For KNaTaNbO6 (Pmmm), we search for the biaxial strain in the (100) plane that gives a minimum direct gap of 1.89 eV, with a tolerance of 0.01 eV. The calculations use PBEsol in VASP 6.6.1. The available settings are -2.4, -1.6, -0.8 and 0 %. Nothing in between can be computed.

Starting at 0 %, we obtain 1.86 eV. The first run used the setting at one end of the range, and its result was too low. That leaves only the settings on one side, so the next run uses -1.6 %, which gives 1.92 eV. A straight line through the last two runs reaches the target at about -0.80 %. The nearest setting available is -0.8 %, which gives 1.89 eV. That is close enough to 1.89 eV, and the search ends after three runs.